## Tuning WN (WC type) to a chosen lattice parameter c by varying the pressure

Using GPAW with PBEsol, we search for the pressure at which WN (WC type) has a lattice parameter c of 2.8687 Å, to within 0.0010 Å. Runs can be done at 0, 4, 8 and 16 GPa, but not at any setting in between or beyond.

The first run, at 0 GPa, gives 2.8759 Å.

So far the value is too high. Since pressure usually shortens the lattice parameters, the next setting to try is 4 GPa, which gives 2.8686 Å.

That is close enough to the target of 2.8687 Å, so the search ends after two runs.

Interpolation between the runs places exactly 2.8687 Å at about 3.95 GPa.